# Dependence of the density of Sc3In2N5 (I4/mmm) on share of In replaced by Al

Calculations with PBE in VASP 6.6.1 serve to find the share of In replaced by Al that brings the density of Sc3In2N5 (I4/mmm) to 5.1 g/cm³, to within 0.1 g/cm³. Calculations are available only at 0, 25, 50, 75 and 100 %, so the answer must be chosen from these settings.

The first run, at 75 %, gives 4.6 g/cm³. The value is below the target. As a single point gives no direction, the next run is at 100 %, which yields 4.1 g/cm³. A straight line through the last two runs reaches the target near 50 %. The nearest available setting, 50 %, gives 5.1 g/cm³. This meets the target of 5.1 g/cm³ within the tolerance, and no further runs are needed.

The following table summarizes every run in the sequence in which it was carried out.

```
share replaced (%)  density (g/cm³)
75                              4.6
100                             4.1
50                              5.1
```